The pressure at which the band gap of SrMgHfTiO6 (F-43m) attains 3.15 eV, within 0.01 eV, was located by means of HSEsol calculations in VASP. Structural relaxation had been performed separately, using PBEsol, before the properties were calculated. Runs are available at 0, 2, 4 and 8 GPa and at no other settings.

The first calculation, at 0 GPa, gave 3.00 eV.
The result at the limiting setting was too low, which left a single direction open for the search. The value obtained with 4 GPa was 3.07 eV.
A linear estimate based on the last two runs places the target near 8.6 GPa. We therefore calculated at 8 GPa, the closest available setting, and obtained 3.15 eV.
The result is within the tolerance, and no further runs were needed. In total the search took three runs.